# Locating the strain along [0001] under uniaxial stress at which CaZn2P2 (P-3m1) reached the desired band gap

The question was at which strain along [0001] under uniaxial stress the band gap of CaZn2P2 (P-3m1) would reach 1.125 eV, within 0.008 eV. Calculations with r2SCAN in VASP were used to answer it. Only the settings -3, -2, -1 and 0 % were open to calculation.

A first run was made at -2 %. It gave 1.047 eV. The value was too low. Since one run alone did not indicate the direction, a second one followed at -1 %, giving 1.097 eV. The last two runs, joined by a straight line, pointed to about -0.4 %. The next run was therefore made at 0 %, the nearest setting available, and gave 1.123 eV. Since the value was within the tolerance, the search concluded, having required three runs in all.